# Finding the pressure at which InCu (R-3m) reaches a target density

Question: at which pressure does the density of InCu (R-3m) reach 8.878 g/cm³, within 0.080 g/cm³? Calculations with PET-MAD-S 1.6 in UPET answer it. Runs are possible only at 0, 5, 10, 15 and 20 GPa.

Starting at 0 GPa, the calculation returns 8.434 g/cm³.

The current result is too low. It is known that pressure raises the density. This points to 5 GPa, which gives 8.915 g/cm³. That is within the tolerance. The search ends after two runs.